Calculations with PBE+U, run in VASP 6.6.1, are used here to find which of 9 crystals that contain gallium has a formation energy of -0.51 eV/atom, within a tolerance of 0.09 eV/atom, testing one candidate at a time. Earlier calculations already provide the volume per atom of each candidate, as listed below.

| candidate | structure | volume per atom (Å³) |
|---|---|---|
| La2GaCoO6 | R-3 | 11.67 |
| GdGa3Ir2 | Cmcm | 17.92 |
| Eu2Zn3Ga2Cu12 | R-3m | 15.33 |
| Sr3CrGa2O8 | P2_1 | 13.06 |
| CrGaPb2O5 | Ima2 | 14.20 |
| GaNiF5 | Cmcm | 12.71 |
| AlGaNiO4 | Imma | 10.23 |
| GdDy4Ga3 | I4/mcm | 25.94 |
| GaCoO3 | Cmcm | 10.49 |

For crystals that contain gallium, earlier results suggest a useful rule: where the volume per atom is larger, the formation energy is mostly higher too. This helps decide which candidate to try.

1. The calculation for AlGaNiO4, the first candidate, gives -2.36 eV/atom.
2. The last result lies below the target, which calls for a larger volume per atom. The candidate GdGa3Ir2, at 17.92 Å³, yields -0.62 eV/atom.
3. The result is below the target. Turning to a crystal with a larger volume per atom, we pick GdDy4Ga3 (25.94 Å³) and get -0.47 eV/atom.

The target of -0.51 eV/atom has now been reached closely enough, and this crystal ends the search after three runs.